Here we search for a volume per atom of 10.7 Å³, within 0.3 Å³, among 13 crystals that contain zirconium. Candidates are calculated one at a time with AM05 in Quantum ESPRESSO 7.5. Before starting, here is the mean atomic mass of every candidate:

```
candidate              mean atomic mass (u)
KLaZr2O6 (Fm-3m)                         46
ZrCoSb (half-Heusler)                    91
ZrO2 (fluorite)                          41
Ba2ZrSnO6 (Fm-3m)                        58
Zr3HfO8 (P-42m)                          48
Zr2RuN (P6_3/mmc)                        74
ZrSnO4 (Cmmm)                            46
Zr2RuSi (P6_3/mmc)                       78
Zr3Al (Cu3Au type)                       75
ZrCoBi (half-Heusler)                   120
ZrO2 (P4_2/nmc)                          41
Sr2ZrPbO6 (P4/mmm)                       57
ZrPdSi (half-Heusler)                    75
```

To choose the next candidate, we use a trend seen in earlier results for crystals that contain zirconium: those with a higher mean atomic mass mostly have a larger volume per atom.

First we calculate Zr2RuN and obtain 14.7 Å³.

Too high. Next is ZrSnO4, whose mean atomic mass is lower, at 46 u. Its result is 12.6 Å³.

The result is above the target. We therefore pick a crystal with a lower mean atomic mass, ZrO2 (fluorite) (41 u), and get 10.8 Å³.

That is close enough to the target of 10.7 Å³, so the search ends with this crystal after three runs.